Our target is a volume per atom of 16.2 Å³ for PtP2 (Pa-3), with a tolerance of 0.1 Å³. The quantity to vary is the biaxial strain in the (001) plane. Calculations are done with PET-OMat-S in UPET 0.3.1. The allowed settings are -1.5, 0, +1.5 and +3 %, and no others.

A first calculation at 0 % yields 15.8 Å³. Physics helps here: stretching a crystal usually gives it more volume. The current value is too low. So we move to +1.5 %. Its result is 16.2 Å³. That is close enough to 16.2 Å³. No further run is needed.